We search 11 crystals of three elements for one whose mean nearest-neighbour distance equals 2.14 Å within 0.03 Å. Each candidate in turn gets a calculation with PBEsol in VASP.

We start from the mean atomic mass of each candidate, which the table gives:

| candidate | mean atomic mass (u) |
|---|---|
| Y3GaN4 (Pm-3m) | 49.1 |
| InSbO2 (R-3m) | 67.1 |
| YSc6N7 (R-3m) | 32.6 |
| Ti2SiGe3 (C222) | 57.0 |
| SiGeSn2 (C222) | 84.5 |
| AlCuAg2 (C2/c) | 76.6 |
| YHF2 (P4/mmm) | 32.0 |
| ZrCrO3 (Pnma) | 38.2 |
| NbCd2C2 (Imm2) | 68.3 |
| Sn6SeS5 (P-3m1) | 79.3 |
| MnCoPd6 (P4/mmm) | 94.0 |

The choice follows a trend from earlier results for crystals of three elements: those with a higher mean atomic mass mostly have a larger mean nearest-neighbour distance.

We begin with Y3GaN4 and obtain 2.38 Å. This is too high, so the next candidate has a lower mean atomic mass: YHF2, with 32.0 u. It gives 2.14 Å. With this result, the search has found the crystal it needs.